An elastic constant C13 of 19.0 GPa, within 3.0 GPa, is the target for a search among 10 crystals of four elements. The calculations use PET-OMAD-S in UPET, one candidate after another. Each candidate's mean nearest-neighbour distance, as found in earlier calculations, appears in the table below.

```
candidate             mean nearest-neighbour distance (Å)
ZrTiVN3 (I4mm)                                     2.0519
YAl2InAs4 (P4/mmm)                                 2.7282
HfTiWC (P-6m2)                                     2.3386
ZrSiGe4N8 (R3m)                                    1.9315
Cu2HgSiSe4 (I-42m)                                 2.3753
Zn2HgTe2Se (I-4m2)                                 2.5894
BaSrPI (R3m)                                       3.1660
ScGa2In3N6 (P3m1)                                  2.0380
InAg2IN2 (I-4m2)                                   2.3293
Li2Mg3As2Se (P4/mmm)                               2.6640
```

Earlier results for crystals of four elements show that those with a larger mean nearest-neighbour distance mostly have a lower elastic constant C13. This guides the choice among the candidates.

The calculation for ScGa2In3N6 comes first and yields 93.8 GPa. This is too high, so the next candidate has a larger mean nearest-neighbour distance: YAl2InAs4, at 2.7282 Å. It gives 37.9 GPa. To lower the result, a crystal with a larger mean nearest-neighbour distance is taken: BaSrPI (3.1660 Å). Its result is 17.8 GPa. Its result meets the target of 19.0 GPa within the tolerance, and the search among the crystals ends.